Our question is this: which pressure brings the lattice parameter c of In2AgAu6Pd (P3m1) to 11.47 Å, to within 0.01 Å? To find out, we run calculations with PBE in the unnamed code. For this question, the runs are limited to 0, 1, 2 and 4 GPa. Other settings cannot be computed here.

For a start, we try 1 GPa, which gives 11.43 Å.

So far the value is too low. Here some physics helps: pressure usually shortens the lattice parameters. Following that, we try 0 GPa and get 11.47 Å.

This result is within the tolerance, and we are done after two runs.